Using VASP with LDA, we calculate the ionisation energy of 12 sheets that contain platinum, one at a time, looking for a value of 6.160 eV within 0.060 eV.

Earlier calculations have already provided the mean nearest-neighbour distance for all the candidates, which are listed here.

```
candidate           form  mean nearest-neighbour distance (Å)
PtSnSeS3    single layer                                2.424
Zr2PtSnS8   single layer                                2.444
PtO2        single layer                                2.016
Zr2PtSe6    single layer                                2.562
PtSnS4          2 layers                                2.404
PtSnSe2S2   single layer                                2.452
PtTe2       single layer                                2.662
PtSnSe4         2 layers                                2.533
PtSnTeSeS2  single layer                                2.488
PtSe2       single layer                                2.488
HfPt2S6     single layer                                2.395
PtS2        single layer                                2.366
```

Previous work on sheets that contain platinum shows that a larger mean nearest-neighbour distance mostly comes with a lower ionisation energy, which gives us a sensible order in which to try the candidates. We start with HfPt2S6. Its ionisation energy is calculated to be 6.268 eV. Since the value is too high, we try PtSnS4, whose mean nearest-neighbour distance is larger at 2.404 Å. The result is 6.118 eV. As this falls within the tolerance, the search ends with this crystal, after two runs in total.